Aim of this experiment: find the biaxial strain in the (111) plane that brings the strain normal to the plane of K2ReBr6 (Fm-3m) to −0.7 % (tolerance 0.1 %). Method: PBE, as implemented in VASP 6.6.1. No settings other than -2, -1, +1 and +2 % can be used for a run.

At +2 %, the first calculation gives −1.4 %. Known from physics: a crystal that is stretched in a plane usually gets thinner across it. With the current value too low, the search moves to +1 % and obtains −0.7 %. The target is reached within the tolerance after two runs, and the search is complete.